Calculations with PBE in Quantum ESPRESSO are used to find at which strain along [100] under uniaxial stress the volume per atom of K2AgBi (Cmcm) comes to 36.580 Å³, within 0.040 Å³. Only the settings -1.5, -0.75, 0, +0.75 and +1.5 % can be used.

A first calculation at +0.75 % yields 37.197 Å³. The last result is too high, and stretching a crystal usually gives it more volume. The next setting is -0.75 %. It yields 36.798 Å³. Drawing a straight line through the last two results gives about -1.57 %. At -1.5 %, the nearest setting, the result is 36.601 Å³. The result meets the target of 36.580 Å³ within the tolerance. The search ends after three runs.